The lattice parameter c of BaZrAl2O6 (P2_1/c) should come to 10.504 Å, give or take 0.007 Å. We vary the pressure and compute the lattice parameter c with r2SCAN in VASP 6.6.1. The search is limited to 0, 2.5, 5 and 10 GPa. Runs at other settings are not possible.

Starting at 10 GPa yields 10.393 Å. The current value is too low, and pressure usually shortens the lattice parameters. We therefore try 5 GPa and get 10.461 Å.

A straight line through the last two points gives about 1.8 GPa. The nearest available setting is 2.5 GPa. It yields 10.500 Å. This lies within the tolerance of the target. The search took three runs.